Our candidates are 14 crystals of space group I-4 that contain oxygen. The goal is a density of 8.787 g/cm³, within 0.100 g/cm³. Each calculation uses MACE-MPA-0 in MACE and covers one crystal. We do not need to calculate the mean atomic mass. It is known for all candidates:

| candidate | mean atomic mass (u) |
|---|---|
| Hf2SiGeO8 | 49 |
| Zn4SiGeO8 | 35 |
| HfSi2SnO8 | 40 |
| MgAg2SiO4 | 42 |
| ZrHfGeSnO8 | 49 |
| BaSrCaWO6 | 54 |
| ZrHfSi2O8 | 38 |
| BaSrTiSnO6 | 49 |
| SrCaZrTiO6 | 36 |
| BaSrZrSnO6 | 53 |
| Cu4SiSnO8 | 38 |
| BaSrAu4O8 | 81 |
| BaSrHfSnO6 | 62 |
| AlSbO4 | 35 |

We can lean on earlier results for crystals of space group I-4 that contain oxygen. In those, crystals with a higher mean atomic mass mostly had a higher density. The choice follows this trend.

We start with ZrHfSi2O8. The result is 6.222 g/cm³.

This is too low, so we go to a crystal with a higher mean atomic mass. That is BaSrHfSnO6, with 62 u. Its result is 7.198 g/cm³.

We are below the target. So we look for a higher mean atomic mass. BaSrAu4O8, at 81 u, gives 8.811 g/cm³.

The search is over after three runs: this crystal is the one we were looking for.